We look for the biaxial strain in the (0001) plane at which the volume per atom of ZnCd5Se3S3 (P3m1) equals 26.515 Å³, allowing a tolerance of 0.030 Å³. The answer comes from calculations with PBE+D4 in CP2K 2026.2. The data set covers the settings -1, -0.5, 0, +0.5 and +1 % and no others.

At -0.5 %, the starting point, the result is 26.044 Å³.

Because stretching a crystal usually gives it more volume, a result that is too low tells us which side to search on. The next run uses +0.5 % and gives 26.347 Å³.

A straight line through the last two runs reaches the target at about +1.05 %. The nearest available setting is +1 %, which gives 26.499 Å³.

Since this lies within the tolerance, the search is finished.